# Searching crystals of three elements for a wanted Young's modulus

Here is the question. Which of these 9 crystals of three elements has a Young's modulus of 87 GPa, within 3 GPa? We calculate the Young's modulus one candidate at a time, with PBE+D3 in CP2K. We start from what earlier calculations give us. That is the volume per atom of every candidate, listed below.

| candidate | structure | volume per atom (Å³) |
|---|---|---|
| LiAgH2 | R-3m | 10.3 |
| MgCd3O4 | Pm-3m | 12.8 |
| In2TeSe | R3m | 33.3 |
| Al2TeSe | R3m | 28.4 |
| Al3As2P | P3m1 | 22.3 |
| Ga2TeSe | R3m | 28.2 |
| Ca4SbAs | I4mm | 29.1 |
| GaInS3 | R3c | 20.4 |
| Ga4SbP3 | P-43m | 22.7 |

Here is a rule of thumb for crystals of three elements. When the volume per atom is larger, the Young's modulus is mostly lower. Earlier results support this, and we use it to choose. First up is Al2TeSe, which gives 41 GPa. The result is too low, so the next volume per atom should be smaller. GaInS3 has 20.4 Å³. It gives 49 GPa. That is too low. So we want a crystal whose volume per atom is smaller. We take MgCd3O4, with a volume per atom of 12.8 Å³. It gives 142 GPa. Start with the rule that guided the search. Combined with our results, it says the volume per atom should lie between 12.8 Å³ and 20.4 Å³. Then compare that with the candidates still untried. There is no overlap. The nearest we came was 49 GPa, for GaInS3. So we stop here without finding the crystal we wanted.